The in-plane stress of Ba2HfTiO6 (P4/mmm) is to be brought to 5.69 GPa, with a tolerance of 0.60 GPa, by varying the biaxial strain in the (100) plane. All values are obtained from r2SCAN calculations in VASP. It is assumed that runs are possible at -1.6, -0.8, +0.8 and +1.6 % and at no other settings.

A first run is made at +0.8 %, and a value of 2.87 GPa is obtained.

The next setting is fixed by the observation that more stretching needs more tensile stress. As the present value is too low, the run is made at +1.6 %. It gives 5.56 GPa.

The target of 5.69 GPa is thus met at +1.6 %, where 5.56 GPa is obtained. In all, two runs were needed.